**Which biaxial strain in the (0001) plane gives BeO (wurtzite) the longitudinal speed of sound I wanted**

At what biaxial strain in the (0001) plane does BeO (wurtzite) reach a longitudinal speed of sound of 11.86 km/s, within 0.01 km/s? I worked it out with PBEsol calculations in Quantum ESPRESSO. For this I'm restricted to runs at -1.5, -1, -0.5 and 0 %.

First I tried -0.5 %. That gives 11.93 km/s.

The value is above the target, and with a single point I can't tell the direction, so I tried 0 % next, which gives 11.86 km/s.

That meets the target within the tolerance, after two runs.